Using PBEsol in VASP, candidates among 15 crystals that contain cobalt are calculated one by one until one has a formation energy within 0.0600 eV/atom of -1.7765 eV/atom. Known mean nearest-neighbour distances of the candidates, from earlier calculations, are listed below.

| candidate | structure | mean nearest-neighbour distance (Å) |
|---|---|---|
| CoPtGe2 | P2_1 | 2.396 |
| MnGa3Co3Pb | R3 | 2.428 |
| Fe2CoNi2 | P4/m | 2.455 |
| CoNi2Pd3Si3 | P3m1 | 2.304 |
| CaCoNiSi2 | I-4m2 | 2.420 |
| ZnCr4CoO8 | F-43m | 1.967 |
| Na3Co3GeO8 | P2/m | 1.991 |
| CoNi2Pd3 | Amm2 | 2.541 |
| TiCoAs | half-Heusler | 2.398 |
| TaCoSi2 | Pmmm | 2.578 |
| Nb5Co4W | P4/mmm | 2.643 |
| Fe2CoPd | Pmmm | 2.486 |
| Co3IrSi4 | Pm | 2.283 |
| Co4NiCu2Ru | P2/m | 2.477 |
| MnCoNi5Au | Pmmm | 2.481 |

Among crystals that contain cobalt, a larger mean nearest-neighbour distance has mostly gone with a higher formation energy in earlier results, so the search uses this as a guide. First comes Na3Co3GeO8. Its formation energy is -1.5228 eV/atom. Above the target: a smaller mean nearest-neighbour distance is needed, and ZnCr4CoO8, at 1.967 Å, gives -1.7589 eV/atom. Here the crystal meets the target of -1.7765 eV/atom, and no further candidates need checking.